We want a minimum direct gap of 4.24 eV for BN (wurtzite), within 0.01 eV. The setting to change is the thickness of a film with (11-20) faces. All runs are PBEsol calculations in Quantum ESPRESSO. The available settings are 5.1, 7.6, 10.2 and 12.7 Å. Runs at any other setting are not possible.

We start at 7.6 Å. The result is 4.16 eV. The result is too low, and one run cannot tell us which way to move. At 5.1 Å we get 3.85 eV. The last step went the wrong way. So we go to the other side, to 10.2 Å. It gives 4.22 eV. This is closer, but still short of the target. The next run is at 12.7 Å, further on. The result is 4.24 eV. The value matches 4.24 eV within the tolerance, and no further run is needed.